**Picking out a crystal of wanted formation energy from crystals that contain lanthanum**

Using GPAW with PBEsol, we calculate the formation energy of 10 crystals that contain lanthanum one at a time, until one reaches -1.995 eV/atom within 0.090 eV/atom. The table below lists the volume per atom for each candidate, as known from earlier calculations.

| candidate | structure | volume per atom (Å³) |
|---|---|---|
| LaAlO3 | P3m1 | 13.1 |
| Li3LaBi2 | P-3m1 | 23.8 |
| LaPd2Ge3 | P6/mmm | 18.5 |
| LaAlGaSb3 | P3m1 | 33.6 |
| LaPd5 | P6/mmm | 18.0 |
| LaCuO3 | cubic perovskite | 11.2 |
| LaCoO3 | R-3c | 10.9 |
| LaLu3S4 | Pm-3m | 20.4 |
| LaAl2Pd2 | P4/nmm | 19.3 |
| LaTi2BiO6 | R32 | 12.0 |

Guiding the search is a trend seen earlier in crystals that contain lanthanum, whose members with a larger volume per atom mostly show a higher formation energy.

First up is LaAlGaSb3: -0.191 eV/atom. Too high. Moving to a smaller volume per atom, we try LaLu3S4 (20.4 Å³) and get -1.945 eV/atom. With this result, the crystal that was looked for is found after two runs.